The aim is to find the biaxial strain in the (0001) plane at which Na3I2Cl (P-3m1) has a minimum direct gap of 3.24 eV, to within 0.01 eV. I use PBE in VASP. The settings I can compute are limited to -1.5, 0, +1.5 and +3 %.

Starting at 0 %, I get 3.29 eV. The value is above the target. To find the direction, I run a second point at −1.5 %, which gives 3.23 eV. This result lies within the tolerance of the target, and I stop after two runs.